Which of 13 phosphorus-doped crystals has a substitution energy of 7.877 eV, to within 0.200 eV? The substitution energy is calculated with r2SCAN+D3(BJ) in the unnamed code, one candidate at a time.

From earlier calculations, the candidates have the following values of change in volume per atom.

```
candidate   crystal structure                     defect  change in volume (%)
BiSb3Te5Se                R3m  P-doped, cell of 40 atoms                 -1.64
BiSbTeSe2                 R3m  P-doped, cell of 35 atoms                 -1.14
NbSe2                P6_3/mmc  P-doped, cell of 54 atoms                  0.35
Mo4TeSe4S3                 Pm  P-doped, cell of 24 atoms                 -1.41
InSbTe2S                  R3m  P-doped, cell of 35 atoms                 -1.72
TaSe2                     R3m  P-doped, cell of 24 atoms                 -0.65
AuSe                     C2/m  P-doped, cell of 24 atoms                 -1.48
VO2                  P4_2/mnm  P-doped, cell of 24 atoms                 13.01
GeO2                 P4_2/mnm  P-doped, cell of 48 atoms                  0.28
Li2O             antifluorite  P-doped, cell of 48 atoms                  6.44
In3Se4                   R-3m  P-doped, cell of 28 atoms                 -0.27
W3MoTe4S4                  Pm  P-doped, cell of 24 atoms                 -1.45
NbWSeS3                    Cm  P-doped, cell of 24 atoms                 -0.55
```

Among phosphorus-doped crystals, a larger change in volume per atom has mostly gone with a higher substitution energy in earlier results. The search uses this as a guide, within phosphorus-doped crystals.

The search starts with P-doped NbWSeS3, whose substitution energy comes out at 1.591 eV. Below the target, so the search moves to a larger change in volume per atom. P-doped Li2O, with 6.44 %, gives 7.934 eV. That result meets the target of 7.877 eV, and the search stops after two runs.